This section describes how I searched for the biaxial strain in the (0001) plane at which the mean nearest-neighbour distance of Ga2SeS (P6_3mc) equals 2.4178 Å within 0.0010 Å, with calculations at the MACE-MPA-0+D3(BJ) level in MACE 0.3.16. Only -0.75, 0, +0.75 and +1.5 % can be used as settings.

The first run, at 0 %, gives 2.4044 Å.

At this point the result was too low. It is known that stretching a crystal usually moves its atoms apart, so the next run used +1.5 % and gave 2.4172 Å. That is close enough to the target of 2.4178 Å, and no further runs were needed.